The task is to find which of 10 films with (10-10) faces has an ionisation energy of 5.5 eV, within 0.1 eV. The ionisation energy is calculated for one candidate at a time, with HSE06@PBE in GPAW 26.7.0. The crystal structures were relaxed beforehand with r2SCAN.

Each candidate already has a calculated band gap. The values are as follows.

| candidate | crystal structure | film | band gap (eV) |
|---|---|---|---|
| ZnO(10-10) | wurtzite | 8.5 Å | 2.7 |
| Cd3TeSe2(10-10) | P6_3mc | 7.6 Å | 1.8 |
| MgS(10-10) | P6_3mc | 3.5 Å | 2.1 |
| ZnSe(10-10) | wurtzite | 6.9 Å | 2.9 |
| Ga6SbAs5(10-10) | P31m | 6.1 Å | 1.3 |
| AlN(10-10) | wurtzite | 16.2 Å | 4.1 |
| KAlMo2O8(10-10) | P-3m1 | 9.7 Å | 2.1 |
| BP(10-10) | wurtzite | 16.5 Å | 1.2 |
| CdPbSe2(10-10) | P6_3mc | 11.0 Å | 2.0 |
| CdSe(10-10) | wurtzite | 3.7 Å | 2.5 |

Among films with (10-10) faces, a larger band gap mostly goes with a higher ionisation energy. Earlier results show this. The choice of candidate follows from it. The search starts with CdSe(10-10). The result is 6.2 eV. That is too high. The next candidate has a smaller band gap. It is Cd3TeSe2(10-10), with a band gap of 1.8 eV. It gives 5.8 eV. A linear estimate from the last two results points to a band gap near 1.3 eV. The closest candidate left is Ga6SbAs5(10-10), with 1.3 eV. Its result is 5.5 eV. The match is found. The search ends here, after three runs.